A search through crystals that contain selenium for a given band gap

Which of 16 crystals that contain selenium has a band gap of 2.2 eV, within 0.1 eV? To find out, the band gap is calculated with HSE03 in VASP, one candidate at a time. All values refer to crystal structures that were relaxed beforehand with r2SCAN. The mean atomic mass of all candidates is already available and is shown below.

| candidate | structure | mean atomic mass (u) |
|---|---|---|
| Zn4As2Se | P-6m2 | 70.05 |
| Zn4TeSe2S | Cm | 72.39 |
| ZnHg3Se2S2 | Cm | 111.15 |
| KAg3Se2 | C2/m | 86.77 |
| Cd5TeSe2S2 | I-4m2 | 91.17 |
| Na4Se5S | Cm | 51.89 |
| ScCuSeS | Pmm2 | 54.88 |
| Na4SeS5 | Cm | 33.12 |
| ZnSe | wurtzite | 72.18 |
| Na2Se | antifluorite | 41.65 |
| PtSnSe4 | P2/m | 104.95 |
| Zn2SeS | R3m | 60.45 |
| Zn4CdSe2S3 | R3m | 62.81 |
| HfTiSe4 | P2_1/m | 90.37 |
| GaInSe3 | P6_3/mmc | 84.29 |
| Mg5TeSeS3 | Imm2 | 42.43 |

Past results for crystals that contain selenium suggest that a higher mean atomic mass mostly comes with a smaller band gap. The search leans on that tendency when picking candidates.

First in line is Zn2SeS, with a calculated band gap of 2.4 eV.

That is too high, so the next candidate should have a higher mean atomic mass: Zn4CdSe2S3, with 62.81 u. It gives 2.2 eV.

This is within the tolerance of the target value, so this crystal is the answer.